Which of 12 crystals that contain nitrogen has a minimum direct gap of 2.2 eV, within 0.1 eV? Candidates are calculated one by one with PBE in Quantum ESPRESSO.

For each candidate, volume per atom is already known from earlier calculations:

| candidate | structure | volume per atom (Å³) |
|---|---|---|
| ScAl5N6 | R3 | 11.224 |
| TaAuN2 | R-3m | 13.573 |
| ScInN2 | Cmmm | 12.266 |
| YSc2Ga2N5 | R-3m | 11.410 |
| Si2GeN4 | P2_1/m | 11.298 |
| Y2ScInN4 | R-3m | 13.466 |
| ScBN2 | P3m1 | 10.279 |
| AlGa3In2N6 | Pm | 12.963 |
| Y2GaBN4 | Cm | 16.408 |
| ScAl3N4 | Pm | 11.568 |
| Sc3InN4 | Pmmm | 11.893 |
| Ca2BrN | R-3m | 20.746 |

For crystals that contain nitrogen, a larger volume per atom has mostly gone with a smaller minimum direct gap in earlier results. That trend steers the selection.

Starting point ScInN2, result 1.3 eV. The result is below target, so ScBN2, with a smaller volume per atom of 10.279 Å³, is next. It gives 2.1 eV. Match found after two runs: this is the crystal that was sought.